The task is to find, among 13 crystals that contain selenium, a crystal whose effective hole mass is 0.21 mₑ, to within 0.03 mₑ. Each candidate is calculated in turn with PBEsol in VASP 6.6.1. Earlier calculations already give the minimum direct gap of each candidate, as listed in the table below.

| candidate | minimum direct gap (eV) |
|---|---|
| Mg3Cd3Se5S (P3m1) | 1.234 |
| Cd3TeSe2 (I-4m2) | 0.392 |
| LiInCd2Se4 (I-42m) | 1.114 |
| MgZn5Se3S3 (Pm) | 1.517 |
| Zn3HgSe2S2 (Pmm2) | 0.649 |
| Na6AsPSe4S4 (P1) | 0.981 |
| Zn2PbSeS2 (I-4m2) | 1.288 |
| Be3CdSeS3 (Amm2) | 1.676 |
| Na5AlSe2S2 (P2_1) | 2.388 |
| MgZnSe2 (P6_3mc) | 1.560 |
| Zn5Te4Se (Imm2) | 1.030 |
| MgPbTeSe (P3m1) | 1.360 |
| ZnCd2Te2Se (I-4m2) | 0.567 |

Since earlier results for crystals that contain selenium show that a larger minimum direct gap mostly goes with a larger effective hole mass, we can use the minimum direct gap to guide the choice. The search starts with Mg3Cd3Se5S, which gives 0.39 mₑ. This is above the target. A smaller minimum direct gap should help. Zn5Te4Se has a minimum direct gap of 1.030 eV, and its result is 0.19 mₑ. Since the result lies within the tolerance of the target, this is the crystal we were searching for.